# Search for a target electron affinity among films with (11-20) faces

Among 15 films with (11-20) faces, the one with an electron affinity of 2.98 eV, within 0.04 eV, is sought. Candidates are calculated one after another with HSE06@PBE, using GPAW 26.7.0. The crystal structures were relaxed beforehand with PBEsol, a different method from the one used for these values. Earlier calculations give the following values of band gap for the candidates.

| candidate | crystal structure | film | band gap (eV) |
|---|---|---|---|
| CdPbSe2(11-20) | R-3m | 8.3 Å | 1.61 |
| MgZn3Se2S2(11-20) | P3m1 | 3.9 Å | 4.06 |
| Mg2Zn2Se3O(11-20) | – | 8 Å, O at the surface | 3.23 |
| GeSe(11-20) | R3m | 9.8 Å | 0.86 |
| InAlN2(11-20) | P3m1 | 9.9 Å | 2.07 |
| Pb2TeSe(11-20) | R-3m | 8.9 Å | 1.37 |
| AlGa2N3(11-20) | P3m1 | 6.3 Å | 3.17 |
| GaAl3N4(11-20) | P3m1 | 6.3 Å | 3.78 |
| GaIn2P3(11-20) | P3m1 | 4.1 Å | 2.48 |
| ZnCdSe2(11-20) | P3m1 | 6.2 Å | 2.84 |
| Zn2TeSe(11-20) | P3m1 | 8.3 Å | 2.79 |
| CdPbSeS(11-20) | R3m | 8.2 Å | 1.90 |
| AlGa2AsP2(11-20) | P3m1 | 3.9 Å | 2.57 |
| AlGa2As2P(11-20) | P3m1 | 7.9 Å | 1.74 |
| Al3InN4(11-20) | P3m1 | 4.8 Å | 2.27 |

Earlier results for films with (11-20) faces show that a larger band gap mostly goes with a smaller electron affinity. This tendency guided the choice of candidates.

For the first candidate, GeSe(11-20), the electron affinity comes out as 4.02 eV. To lower the result, a candidate with a larger band gap is selected: GaAl3N4(11-20) (3.78 eV), giving 2.95 eV. This crystal is therefore the one sought.